Calculations with vdW-DF in SIESTA 5.4.2 were used to find the biaxial strain in the (001) plane at which the density of states near the Fermi level of CoPd (P4/mmm) is 1.278 states/eV per atom, within 0.020 states/eV per atom. The structures had been relaxed with PBEsol beforehand. Only -1, 0, +1 and +2 % can be run, and nothing in between.

Starting at 0 % gives 1.229 states/eV per atom.

That is too low, and one run does not show which direction helps, so I ran +1 % as well: 1.309 states/eV per atom. The search ends without a setting inside the tolerance. 1.278 states/eV per atom lies between the results of the neighbouring settings 0 % and +1 %. Of the two, +1 % is closer, with 1.309 states/eV per atom. Drawing a straight line between both results gives about +0.6 % at the target.